**Searching crystals of space group P3m1 that contain sulfur for a chosen formation energy**

Calculations with PBE+D3(BJ) in Quantum ESPRESSO 7.5 search 9 crystals of space group P3m1 that contain sulfur for a formation energy of -0.47 eV/atom, within 0.02 eV/atom, one candidate at a time. Earlier calculations give the mean nearest-neighbour distance of each candidate, as the table below lists.

```json
[
  {"candidate": "Cd6SeS5", "mean nearest-neighbour distance (Å)": 2.548},
  {"candidate": "GaIn2Se2S2", "mean nearest-neighbour distance (Å)": 2.498},
  {"candidate": "Hg6SeS5", "mean nearest-neighbour distance (Å)": 2.572},
  {"candidate": "SnTeS", "mean nearest-neighbour distance (Å)": 2.746},
  {"candidate": "Ga2In2Se3S", "mean nearest-neighbour distance (Å)": 2.540},
  {"candidate": "Al4SeS3", "mean nearest-neighbour distance (Å)": 2.347},
  {"candidate": "In8Se7S", "mean nearest-neighbour distance (Å)": 2.648},
  {"candidate": "In4TeSeS2", "mean nearest-neighbour distance (Å)": 2.647},
  {"candidate": "Ga4Te2SeS", "mean nearest-neighbour distance (Å)": 2.496}
]
```

For crystals of space group P3m1 that contain sulfur, earlier results link a larger mean nearest-neighbour distance to a higher formation energy in most cases, and the search relies on this link.

1. The first candidate is SnTeS, and its formation energy is -0.25 eV/atom.
2. To bring the result down, the next candidate is In8Se7S, whose mean nearest-neighbour distance of 2.648 Å is smaller. It gives -0.48 eV/atom.

This meets the target of -0.47 eV/atom, so this crystal is the one sought.